Which of the crystals that contain aluminium has the wanted band gap?

The task is to find, among 16 crystals that contain aluminium, a crystal whose band gap is 1.5 eV. A deviation of 0.1 eV is allowed. The calculations use LAK in VASP 6.6.1, one crystal after another. The structures used here come from an earlier relaxation with r2SCAN. For every candidate we already know the mean atomic mass. The table gives it.

| candidate | mean atomic mass (u) |
|---|---|
| InAlN2 (Cm) | 42 |
| Sc2Al3B3N8 (Pm) | 20 |
| TaAl2 (Cmmm) | 78 |
| ZnAl2GeN4 (Pm) | 31 |
| Al3B4N7 (R3m) | 16 |
| Zr3HfAlN3 (P-6m2) | 65 |
| Sr2NbAlO6 (P4/mmm) | 39 |
| Al8CoCu3 (C222) | 39 |
| Ti2Al3C4 (P6_3/mmc) | 25 |
| Al2PN (R3m) | 25 |
| Al8As5P3 (P2) | 43 |
| SrAl2SnO6 (R32) | 36 |
| Al3Co2Ag (P2/m) | 51 |
| Al3Ga5C6 (Pm) | 36 |
| Sc3Al2InN6 (P1) | 32 |
| Sr4Al3InSn4 (P3m1) | 85 |

Among crystals that contain aluminium, a higher mean atomic mass mostly goes with a smaller band gap. This is known from earlier results, and it guides our choice. The first candidate is Sc2Al3B3N8. Its band gap comes out as 2.8 eV. The result lies above the target. So we turn to Sr2NbAlO6, which has a higher mean atomic mass of 39 u. Its value is 1.0 eV. Too low. We move to a lower mean atomic mass and choose ZnAl2GeN4 (31 u). This gives 2.4 eV. The value is above the target. The next candidate should have a higher mean atomic mass. We take SrAl2SnO6, whose mean atomic mass is 36 u. The result is 1.4 eV. This matches the target of 1.5 eV, so this crystal is the answer.